# The thickness of a film with (0001) faces at which GeO2 (P3_121) reaches a target ionisation energy

We search for the thickness of a film with (0001) faces that sets the ionisation energy of GeO2 (P3_121) to 8.78 eV within 0.01 eV. Each run uses r2SCAN+rVV10 in VASP. Structural relaxation preceded these calculations and used PBE. Calculations are available only at 5.8, 7.7, 9.6 and 11.6 Å.

The first run, at 9.6 Å, gives 8.71 eV. This value is too low. One run does not show the direction, so we try 7.7 Å. It gives 8.66 eV. The step moved the value away from the target. A run at 11.6 Å, on the opposite side, returns 8.78 eV. The target, 8.78 eV, is thus met within the tolerance. In total the search took three runs.